Which of 13 crystals that contain zinc has a formation energy of -1.901 eV/atom, within 0.080 eV/atom? The formation energy is calculated with PBEsol in VASP 6.6.1, one candidate at a time. The table below gives the volume per atom of every candidate, taken from earlier calculations.

| candidate | structure | volume per atom (Å³) |
|---|---|---|
| MnZnSb2 | P4/nmm | 20.52 |
| Mg3Zn3Se2S4 | Cm | 18.88 |
| MnZnAs | P4/nmm | 16.40 |
| MgZnCd4Te6 | Cm | 32.94 |
| MgZn2O3 | P-3m1 | 9.61 |
| ZnIn5 | R32 | 24.09 |
| Ba3Ta2ZnO9 | P-3m1 | 13.56 |
| ZrZnIr2 | Heusler | 15.41 |
| ZrZnNi4 | F-43m | 12.44 |
| La2ZnNiSb4 | P-4m2 | 24.07 |
| ZnSe2O5 | C2/c | 13.22 |
| Cs4ZnAsP | R3m | 42.44 |
| MgZn2Se3 | P-3m1 | 19.01 |

For crystals that contain zinc, earlier results indicate that a larger volume per atom mostly goes with a higher formation energy. The search uses this relation.

First, MnZnAs is calculated, with a formation energy of 0.107 eV/atom. The value is too high. Moving to a smaller volume per atom, we calculate ZrZnNi4, whose volume per atom is 12.44 Å³, and obtain -0.439 eV/atom. The last value is too high. Choosing a smaller volume per atom leads to MgZn2O3, with a volume per atom of 9.61 Å³, which gives -1.864 eV/atom. The search ends here after three runs: this crystal meets the target.